Among 14 crystals of space group P4mm that contain germanium, which has a volume per atom of 13.874 Å³? We accept a deviation of 0.300 Å³. The volume per atom comes from PET-MAD-S 1.6 calculations in UPET, one candidate at a time.

We already have the mean atomic mass for all candidates. The table lists it.

| candidate | mean atomic mass (u) |
|---|---|
| La2Pd3IrGe4 | 108.0 |
| Cu2GeAsP | 61.1 |
| Ca2Cd6SiGe | 85.5 |
| NbWSi2Ge2 | 79.7 |
| TiGeO3 | 33.7 |
| ZnAlGe | 55.0 |
| Cu2GeBiP | 87.9 |
| Cu2GeSbP | 70.5 |
| WMoSi3Ge | 72.8 |
| Zr2Ge2PCl | 65.7 |
| Zr2Ge2PI | 80.9 |
| YPd3Ge | 96.2 |
| Nb2Mo2Si7Ge | 53.9 |
| Ta2Si3Ge | 86.5 |

A guide for crystals of space group P4mm that contain germanium: when the mean atomic mass is higher, the volume per atom is mostly larger. Earlier results show this.

Starting with Zr2Ge2PCl, we obtain 18.357 Å³.

We need to come down, so we choose TiGeO3, whose mean atomic mass is lower, at 33.7 u. This gives 12.770 Å³.

The value is too low. Next comes ZnAlGe, whose mean atomic mass is higher, at 55.0 u. It gives 17.465 Å³.

That is too high. So we take a crystal with a lower mean atomic mass: Nb2Mo2Si7Ge, at 53.9 u. It gives 14.069 Å³.

That matches the target of 13.874 Å³. The search ends here.